## Pressure needed for Pt (fcc) to reach a target lattice parameter a

The objective was a lattice parameter a of 3.9066 Å (tolerance 0.0010 Å) for Pt (fcc), adjusted through the pressure. Runs were done in LAMMPS 22 Jul 2025 with EAM. The available runs covered 0, 1.5, 3, 4.5 and 6 GPa, and nothing in between or beyond.

The first run, at 0 GPa, gave 3.9201 Å. It was known that pressure usually shortens the lattice parameters. As the current value was too high, the search moved to 1.5 GPa, which gave 3.9133 Å.

The last two runs, joined by a straight line, indicated about 3.0 GPa. At 3 GPa, the closest available, the result was 3.9066 Å. This satisfied the target value, 3.9066 Å, within the tolerance. The search was stopped after three runs.